# Matching a wanted density within a set of crystals that contain nickel

Here we search 11 crystals that contain nickel for a density of 6.7 g/cm³, allowing 0.2 g/cm³. The calculations use r2SCAN+rVV10 in the unnamed code and treat one candidate at a time. The table below lists the mean atomic mass of each candidate, which is already known.

```
candidate    structure  mean atomic mass (u)
Al3NiAg           P3m1                    50
K2NiCl4         P4/mmm                    40
In3NiCu           P3m1                    93
ZrNi2Si2        I4/mmm                    53
NiAuSn          I4/mmm                   125
Ti3Ni2Mo        P4/mmm                    59
NiSnSb          Pmn2_1                   100
AlNi2AgTe4       I-42m                    95
Ni3Ge       Cu3Au type                    62
V7Ni            I4/mmm                    52
NiCu2         fluorite                    62
```

The choice is guided by what earlier results show for crystals that contain nickel. Within this group, a higher mean atomic mass mostly comes with a higher density.

We begin with In3NiCu, which gives 8.6 g/cm³. This is too high, so we turn to a crystal with a lower mean atomic mass: NiCu2, whose mean atomic mass is 62 u. It gives 7.9 g/cm³. Since the value is too high, the next candidate should have a lower mean atomic mass. We take V7Ni, with 52 u, which gives 6.8 g/cm³. With this, the target of 6.7 g/cm³ is met, and the search among the crystals ends.